## Locating a crystal of specified elastic constant C44 among crystals that contain calcium

The 12 crystals that contain calcium considered here are calculated one at a time with MACE-MPA-0 in MACE, until one gives an elastic constant C44 of 53 GPa within 3 GPa. Values of the formation energy from earlier calculations are given for each candidate in the table below.

| candidate | structure | formation energy (eV/atom) |
|---|---|---|
| CaLiZn2 | F-43m | -0.1562 |
| CaMgNb2P4 | P4/mmm | -0.5840 |
| SrCaNb2O6 | P4/mmm | -2.8589 |
| Ca3Li3CdPb | R-3m | -0.1424 |
| Ca2TiSiO6 | P4/mmm | -3.1106 |
| SrCaRu2O6 | Fm-3m | -1.8438 |
| CaCdO2 | P4/mmm | -2.1439 |
| CaZnO2 | I4_1/amd | -2.2402 |
| CaGdCuO4 | I4mm | -2.3524 |
| CaSc2Si2O8 | P-3c1 | -3.2785 |
| Ca4BiPO | I4mm | -1.6269 |
| CaMgTi2P4 | P4/mmm | -0.7289 |

Earlier results for crystals that contain calcium show that those with a higher formation energy mostly have a lower elastic constant C44. This guides the choice of candidate. Starting with Ca3Li3CdPb, one obtains 8 GPa. With the result below the target, SrCaRu2O6 follows, having a formation energy of -1.8438 eV/atom, which is lower. Its result is 54 GPa. That result is within the tolerance, and this crystal is therefore the one sought.